## Target mean nearest-neighbour distance of GaN (zinc blende): scan over thickness of a film with (110) faces

The question was at which thickness of a film with (110) faces the mean nearest-neighbour distance of GaN (zinc blende) would come to 1.932 Å, with a tolerance of 0.002 Å. Calculations with SevenNet-l3i5 in SevenNet were used to answer it. Only the settings 6.4, 7.9, 9.5 and 11.1 Å were accessible to the calculations.

The first run, at 7.9 Å, gave 1.920 Å. Because the value was too low and one run could not tell the direction, the next run was placed at 9.5 Å. It gave 1.923 Å. Going further in the same direction, we ran the calculation at 11.1 Å and obtained 1.932 Å. This was within the tolerance, and the search ended there.